Task: find the pressure at which the longitudinal speed of sound of CdF2 (fluorite) reaches 5.183 km/s, within 0.030 km/s. Each trial is a PBEsol calculation in Quantum ESPRESSO. You may choose from 0, 2.5, 5 and 10 GPa, and no other settings are possible.

The search begins at 0 GPa, which gives 4.857 km/s.

Since the starting setting was an extreme one and its result came out too low, the search can only move in one direction. Trying 5 GPa gives 5.199 km/s.

With this, the result is within the tolerance and we stop after two runs.